To find the biaxial strain in the (0001) plane that gives SrSnB2O6 (R-3) a minimum direct gap of 5.681 eV within 0.020 eV, I ran a series of HSE06@PBE calculations with GPAW. The geometry of each crystal comes from a prior relaxation with PBE. Only a fixed set of settings could be run, namely 0, +1, +2 and +3 %.

At +1 %, the first calculation yielded 5.782 eV. The value was too high. Since one run alone does not indicate the direction, a second run followed at 0 %, giving 5.856 eV. A straight line through the last two runs reaches the target at about +2.4 %. The nearest available setting is +2 %, and it gave 5.685 eV. This is within the tolerance, so the search ended there after three runs.

The table below collects each of these runs in chronological order.

\begin{tabular}{lr}
\hline
strain (\%) & minimum direct gap (eV) \\
\hline
1 & 5.782 \\
0 & 5.856 \\
2 & 5.685 \\
\hline
\end{tabular}